**A search over pressure for the wanted density of TaSi5Ge6 (P-4m2)**

Which pressure brings the density of TaSi5Ge6 (P-4m2) to 4.758 g/cm³? We accept anything within 0.020 g/cm³. To find out, we run PET-OMat-S in UPET. There are runs at 0, 2, 4 and 6 GPa. Those are the only settings we can use.

The search begins at 0 GPa, which gives 4.640 g/cm³. Right now we are too low. From physics, pressure raises the density. So the next run should use 2 GPa. That run gives 4.766 g/cm³. That is close enough to the target. The search took two runs.